The question was at which biaxial strain in the (11-20) plane the volume per atom of AlB3N4 (P3m1) reaches 7.114 Å³, within 0.020 Å³. I answered it with GFN1-xTB calculations in tblite 0.8.0. Runs are possible at -2, -1, 0, +1 and +2 % and at no setting in between.

At +2 %, the first result was 7.469 Å³. With the current value too high, and given that stretching a crystal usually gives it more volume, the sensible next step was 0 %. It produced 7.237 Å³. From a linear estimate through the last two runs, the target should be at about -1.1 %. At -1 %, the nearest available setting, the result was 7.126 Å³. That meets the target: at -1 %, the value is 7.126 Å³. It took three runs.